### Screening crystals that contain vanadium for a given linear thermal expansion coefficient at 300 K

Which of the 12 crystals that contain vanadium has a linear thermal expansion coefficient at 300 K within 0.1 ×10⁻⁶/K of 7.7 ×10⁻⁶/K? I calculated the candidates in turn with PBEsol, using VASP.

For each candidate, the formation energy from earlier calculations is as follows.

```
candidate,structure,formation energy (eV/atom)
VFeSb,half-Heusler,-0.272
V3Co,Pm-3n,-0.222
HfV2B6,R-3m,-0.817
VAl3,I4/mmm,-0.287
Ti2VCN2,I4/mmm,-1.460
VMo,Cmmm,-0.102
Zr2VB6,R-3m,-0.900
Nb3V,Fm-3m,0.048
VCr,CsCl type,-0.087
NbV3,Fm-3m,0.051
YVO4,I4_1/amd,-3.128
VSi2,P6_422,-0.594
```

The choice of the next candidate is guided by earlier results for crystals that contain vanadium, in which a higher formation energy mostly coincided with a larger linear thermal expansion coefficient at 300 K.

1. Starting with VFeSb, the result is 7.4 ×10⁻⁶/K.
2. Since the result is below the target, I chose a crystal with a higher formation energy, namely VMo (−0.102 eV/atom), which gave 6.0 ×10⁻⁶/K.
3. For VMo, the outcome departed from the target instead of approaching it, indicating that the formation energy is only a rough guide. Since the result is below the target, I chose a crystal with a higher formation energy, namely NbV3 (0.051 eV/atom), which gave 8.3 ×10⁻⁶/K.
4. That is too high, so the next candidate should have a lower formation energy: VCr, at −0.087 eV/atom. It gave 6.9 ×10⁻⁶/K.
5. The value is too low. Moving to a higher formation energy, the next candidate was Nb3V, with 0.048 eV/atom, and it gave 7.7 ×10⁻⁶/K.

This crystal is accordingly the one that was being looked for, and no further candidates need to be examined.